Search for GaInN2 (R-3m): at what pressure is the lattice parameter a equal to 3.097 Å, within 0.004 Å? Each run is a PBEsol calculation in the unnamed code. Runs are available only at 0, 4, 8 and 16 GPa.

First run: 0 GPa, giving 3.136 Å.

So far the value is too high. The search moves to 8 GPa because pressure usually shortens the lattice parameters. Result: 3.097 Å.

This meets the target of 3.097 Å. No further runs.